Among 13 crystals of space group P3m1, one is to be found whose elastic constant C12 equals 52.42 GPa within a tolerance of 2.00 GPa. The candidates are calculated one after another, with SevenNet-0+D3(BJ) in SevenNet. Earlier calculations provide the formation energy for every candidate, as given in the following table.

| candidate | formation energy (eV/atom) |
|---|---|
| Al4Se3S | -0.73 |
| MgZnCd2Se4 | -0.75 |
| Zn4TeSe3 | -0.59 |
| Ga3InS4 | -0.68 |
| LaLuY2O6 | -3.60 |
| ZnBeCdTe3 | -0.31 |
| MgZnCd2O4 | -1.53 |
| MgZnCd2S4 | -0.91 |
| Mg2ZnCdS4 | -1.12 |
| Ga8Se7S | -0.59 |
| Ga3InTe2Se2 | -0.41 |
| Cd4TeSeS2 | -0.55 |
| In2TeSe | -0.37 |

Among crystals of space group P3m1, a higher formation energy has mostly been found to go with a lower elastic constant C12. The choice of candidates is guided accordingly.

1. A first calculation is made for ZnBeCdTe3, giving 37.53 GPa.
2. A value below the target calls for a crystal with a lower formation energy. The choice falls on Ga3InS4 (-0.68 eV/atom), which yields 35.97 GPa.
3. The result for Ga3InS4 has moved away from the target, contrary to the rule of thumb, so the formation energy is evidently not all that matters. The search is nevertheless continued. Since the result falls short of the target, the next candidate should have a lower formation energy. Mg2ZnCdS4 is chosen (-1.12 eV/atom), and 50.63 GPa is obtained.

This crystal meets the target within the tolerance, and no further candidates are examined after three runs.